**Locating a target minimum direct gap within a set of crystals of three elements**

Among 8 crystals of three elements, we searched for one with a minimum direct gap of 2.1 eV, within 0.1 eV, calculating one candidate at a time with the unnamed plane-wave code at the PBE0 level. For every candidate, the mean atomic mass was available beforehand and is given below.

| candidate | structure | mean atomic mass (u) |
|---|---|---|
| CaSnO3 | R-3 | 41 |
| ZnGeP2 | I-42d | 50 |
| Ca2SiO4 | I4/mmm | 25 |
| Ga3AlN4 | R3m | 37 |
| Bi2SeO2 | I4/mmm | 106 |
| Ga3AlAs4 | R3m | 67 |
| CuBSe2 | I-42d | 58 |
| AlCuSe2 | I-42d | 62 |

Among crystals of three elements, a higher mean atomic mass has mostly gone with a smaller minimum direct gap in earlier results, and the choice of candidates is guided by this. A first calculation for CuBSe2 gives 3.1 eV. With the result above the target, we turned to Ga3AlAs4, whose mean atomic mass of 67 u is higher, and found 2.1 eV. This crystal is therefore the one that was looked for, and the search ends after two runs.